For Ba2ZrPbO6 (Fm-3m), the biaxial strain in the (001) plane was sought at which the minimum direct gap equals 4.180 eV to within 0.030 eV, using GPAW with HSE06@PBE. These calculations start from structures relaxed with a different method, PBE. The runs are restricted to the settings -3, -2, -1 and 0 %.

Starting at 0 % gave 3.677 eV. A value that was too low was obtained with the first run, which used an extreme setting. Settings on one side only are left to be tried. -1 % was run next and yielded 3.833 eV. Joining the last two results by a straight line puts the target at roughly -3.2 %. At -3 %, the nearest available setting, the result was 4.181 eV. With this result inside the tolerance, the search was concluded after three runs.

The sequence of runs is reproduced in the table that follows.

```
strain (%)  minimum direct gap (eV)
0                             3.677
-1                            3.833
-3                            4.181
```